### Protocol: finding a chosen band gap within a set of crystals that contain germanium

This experiment searches 10 crystals that contain germanium for a band gap of 2.2 eV, allowing 0.2 eV either way. Each candidate is calculated separately with PBE, using CP2K 2026.2. Earlier calculations give the formation energy for every candidate, as the following table shows.

```
candidate      structure  formation energy (eV/atom)
GeCO4              F-43m                     -0.9239
ZrSi4Ge5           I-4m2                      0.1575
ZrSiGe2O8             C2                     -2.1820
Sc2HfGeO7         Cmc2_1                     -2.8170
Hf3GeO8             Cmmm                     -3.0236
TaNiSi2Ge2          F222                      0.0511
TiGe2O6               C2                     -1.9934
Al3Ge2            P4/mbm                      0.1785
Ti3Co2PtSi2Ge       Amm2                     -0.7407
RhGe            wurtzite                      0.0236
```

In earlier results for crystals that contain germanium, those with a higher formation energy mostly had a smaller band gap. This trend is used to decide which candidate to try next.

Candidate 1 is Sc2HfGeO7, giving 1.7 eV. Since the value is too low, the next crystal should have a lower formation energy. The choice is Hf3GeO8, at -3.0236 eV/atom, and it yields 2.3 eV. The result matches the target of 2.2 eV within the tolerance, and this crystal is the one sought. The search ends after two runs.